Finding the biaxial strain in the (0001) plane that gives GaIn2N3 (P-3m1) its desired elastic constant C33

The aim here is to find the biaxial strain in the (0001) plane at which GaIn2N3 (P-3m1) attains an elastic constant C33 of 390.1 GPa, to within 3.0 GPa. The answer comes from calculations with PBEsol, run in Quantum ESPRESSO. Calculations are available only at the following settings: 0, +1, +2 and +3 %.

Starting at +1 % gives a value of 370.1 GPa.

Too low, then, though one run cannot tell which way to adjust. A second run at 0 % produces 390.0 GPa. That is close enough to the target of 390.1 GPa, so the search stops after two runs.